# Selection from films with (100) faces that contain tin by surface energy

To identify which of 9 films with (100) faces that contain tin reaches a surface energy of 0.9 J/m² within 0.1 J/m², the surface energy is calculated candidate by candidate with PET-MAD-S 1.6 as implemented in UPET 0.3.1. The following table lists the candidates together with their mean nearest-neighbour distance, taken from earlier calculations.

| candidate | crystal structure | film | mean nearest-neighbour distance (Å) |
|---|---|---|---|
| Pt2SiSn(100) | Pmn2_1 | 7.2 Å | 2.442 |
| SnPb2Se3(100) | Immm | 4.3 Å | 2.778 |
| Mg2SiSnN4(100) | I-4 | 9.5 Å | 1.857 |
| SnSb(100) | P4/mmm | 15.5 Å | 2.974 |
| PdSn(100) | Pnma | 6.1 Å | 2.626 |
| CdSn4Se5(100) | I4/m | 9.3 Å | 2.740 |
| InCu2Au2Sn(100) | I4mm | 8.0 Å | 2.652 |
| Li2SnO3(100) | Cmc2_1 | 5.0 Å | 1.888 |
| LaCu2Sn2(100) | P4/nmm | 4.5 Å | 2.701 |

The choice of candidates was guided by earlier results for films with (100) faces that contain tin, according to which those with a larger mean nearest-neighbour distance mostly show a lower surface energy.

A value of 0.3 J/m² is found for the first candidate, CdSn4Se5(100). To raise the result, a crystal with a smaller mean nearest-neighbour distance is selected: Pt2SiSn(100) (2.442 Å). Its calculation yields 1.3 J/m². A straight-line estimate through the latest two results gives a mean nearest-neighbour distance of about 2.561 Å. Of the candidates not yet calculated, PdSn(100) lies nearest, at 2.626 Å, and yields 1.2 J/m². The result lies above the target. Accordingly, LaCu2Sn2(100), whose mean nearest-neighbour distance of 2.701 Å is larger, is calculated next and gives 1.0 J/m². This crystal meets the target within the tolerance and is thus the one being looked for.